The question is at which thickness of a film with (010) faces the band gap of Ag2SO4 (Fddd) reaches 1.879 eV, to within 0.010 eV. We answer it by calculation with r2SCAN in VASP 6.6.1. It is worth stating the constraint explicitly: the only settings available for runs are 5.7, 8.5, 11.3 and 14.2 Å.

A first run at 8.5 Å yields 1.727 eV. That is too low, and from one run we cannot tell which way to go. So we try 5.7 Å as well, which gives 1.885 eV. That lies within the tolerance of the target, so the search ends here.